In this example, runs with PBE in VASP 6.6.1 are made at different settings of thickness of a film with (111) faces until the band gap of BaF2 (fluorite) lies within 0.005 eV of 6.095 eV. For this question, the available settings are 7.2, 10.8, 14.4 and 18 Å only.

We begin at 10.8 Å, which yields 6.051 eV.

The value is too low. To learn which way it moves, a second run is made at 14.4 Å, and the result is 6.081 eV.

The last step went in the right direction but not far enough. The next run is at 18 Å, further on, and gives 6.096 eV.

This is within the tolerance, so the search ends.